### Screening crystals of space group C2/c for a chosen formation energy

Which of 12 crystals of space group C2/c has a formation energy of −1.92 eV/atom, within 0.09 eV/atom? We answer this one candidate at a time. Each calculation uses HSE06 in the unnamed code. From earlier calculations we have the following volumes per atom.

```
candidate	volume per atom (Å³)
Ta2O5	12.01
LaBiO4	14.71
V2O5	10.22
CaO2	12.39
BaTiS4	27.87
Ta2Se5	24.79
LaNbO4	13.94
LaNbS4	23.39
AuSbTe	28.32
ScBiS2	24.62
ScSbS2	23.67
SrCoGe2O6	12.66
```

Earlier results for crystals of space group C2/c show a pattern. Those with a larger volume per atom mostly have a higher formation energy. This guides the choice.

The first calculation is for LaNbO4. It yields −3.27 eV/atom.

This is too low. So a crystal with a larger volume per atom comes next. That is ScBiS2, with a volume per atom of 24.62 Å³. It gives −1.39 eV/atom.

The linear estimate from the last two results is a volume per atom of about 21.61 Å³. The closest remaining candidate is LaNbS4, with 23.39 Å³. Its result is −1.53 eV/atom.

Too high. The next candidate needs a smaller volume per atom. We take LaBiO4, at 14.71 Å³. The result is −1.97 eV/atom.

That is the crystal we wanted. The search took four runs.